Among 8 films with (110) faces, I look for one with an ionisation energy of 5.86 eV, within 0.05 eV, calculating one candidate at a time with PBEsol in VASP 6.6.1. I relaxed the crystal structures beforehand with LDA, a different method from the one behind these values. From earlier calculations, the candidates have the following values of band gap.

| candidate | crystal structure | film | band gap (eV) |
|---|---|---|---|
| SrF2(110) | fluorite | 6.0 Å | 5.4 |
| ZnGeAs2(110) | – | 8 Å, As at the surface | 0.3 |
| TiO2(110) | rutile | 6.4 Å | 2.4 |
| RbKCl2(110) | P4/mmm | 6.3 Å | 4.9 |
| ZrO2(110) | I4_1/amd | 7.0 Å | 3.3 |
| Zn2Ge2As3P(110) | – | 8 Å, P at the surface | 0.4 |
| GaAs(110) | Pa-3 | 12.2 Å | 0.2 |
| AlAgTe2(110) | I-42d | 11.0 Å | 1.4 |

Among films with (110) faces, a larger band gap mostly goes with a higher ionisation energy, according to earlier results. That guides which candidate I try.

I start with RbKCl2(110), which gives 6.01 eV.

Too high, so I move to a smaller band gap. ZrO2(110) has 3.3 eV and comes out at 5.83 eV.

This meets the target 5.86 eV within the tolerance, and the search ends with this crystal.